Search among crystals that contain bismuth for a given shear modulus

Using SevenNet-l3i5 in SevenNet 0.13.0, the shear modulus is calculated for candidates from 12 crystals that contain bismuth in turn until one lies within 2.0 GPa of 56.2 GPa.

Earlier calculations provide the mean nearest-neighbour distance of all candidates. They are collected in the table below.

| candidate | structure | mean nearest-neighbour distance (Å) |
|---|---|---|
| ScTi2BiO6 | R3 | 2.045 |
| Ba3Sr3GaBiO2 | P-4m2 | 2.880 |
| RuBiO3 | R3m | 2.079 |
| MgBi2O6 | P4_2/mnm | 2.114 |
| InBiF4 | Cmmm | 2.332 |
| Cs2Pb3Bi | R-3m | 3.649 |
| Ca3TiBi2C | P-6m2 | 2.759 |
| Mg6BiSbAs2 | Aem2 | 2.740 |
| Ni6Bi5Sb | R32 | 2.642 |
| Ba2NbBiO6 | P4/mmm | 2.283 |
| BiSbO4 | Cmmm | 2.070 |
| KRu2BiO6 | P4/mmm | 2.131 |

The candidates are crystals that contain bismuth. For such crystals that contain bismuth, earlier results link a larger mean nearest-neighbour distance with a lower shear modulus in most cases. The choice relies on this link. Starting with Mg6BiSbAs2, the result is 17.4 GPa. The value falls short of the target, so the search moves to a smaller mean nearest-neighbour distance. BiSbO4, at 2.070 Å, gives 57.9 GPa. This crystal is the one that was looked for, and the search ends here.